This section describes a search for the share of Te replaced by Se that brings the transverse speed of sound of ZrTe (NiAs type) to 2.781 km/s, within 0.020 km/s. All runs use r2SCAN in the unnamed code. The set of admissible settings is restricted to 0, 33.3, 50, 83.3 and 100 %.

An initial calculation at 50 % yields 2.954 km/s. As the value is too high and its dependence on the setting is not yet known, the next run is made at 33.3 %, with the result 2.853 km/s. Since the previous step moved toward the target without reaching it, the setting is advanced to 0 %, where the result is 2.795 km/s. This is sufficiently close to 2.781 km/s, and the search concludes at this point.